Searching among films that contain sulfur for a particular electron affinity

Using PBE in VASP, I searched 13 films that contain sulfur for an electron affinity of 1.761 eV, within 0.100 eV, one calculation at a time.

Earlier calculations already give the band gap of each candidate, and I have collected them in the table below.

| candidate | crystal structure | film | band gap (eV) |
|---|---|---|---|
| CsRbGa2S4(100) | C2 | 7.1 Å | 2.89 |
| Pb5SeS4(100) | C2/m | 18.5 Å | 0.69 |
| Sr2SO(11-20) | R-3m | 4.0 Å | 2.33 |
| Ga2CS(11-20) | R3m | 3.5 Å | 1.52 |
| MgCd2SeS2(11-20) | P3m1 | 6.3 Å | 2.03 |
| Zn5SeS4(11-20) | R3m | 5.8 Å | 2.31 |
| Cd2SeS(11-20) | R-3m | 4.0 Å | 1.07 |
| LiGaS2(11-20) | R3m | 9.0 Å | 1.92 |
| Cd5Te4S(11-20) | R3m | 4.6 Å | 1.96 |
| Zn5TeSe2S2(11-20) | R3m | 6.1 Å | 2.06 |
| Ti3S2O4(001) | – | 9 Å, S at the surface | 0.64 |
| TiSnS4(110) | Imma | 7.6 Å | 0.62 |
| K2S(111) | antifluorite | 12.9 Å | 2.05 |

For films that contain sulfur, earlier results show a clear tendency: a larger band gap mostly comes with a smaller electron affinity. I let this guide the choice.

The search opens with Cd2SeS(11-20), whose electron affinity turns out to be 4.282 eV.

Since the value is too high, I chose Sr2SO(11-20), with a band gap of 2.33 eV, which is larger. The result is 1.940 eV.

The result is above the target, so I picked CsRbGa2S4(100), whose band gap is larger at 2.89 eV. It gives 1.794 eV.

This crystal fits the target of 1.761 eV, and I stopped there after three runs.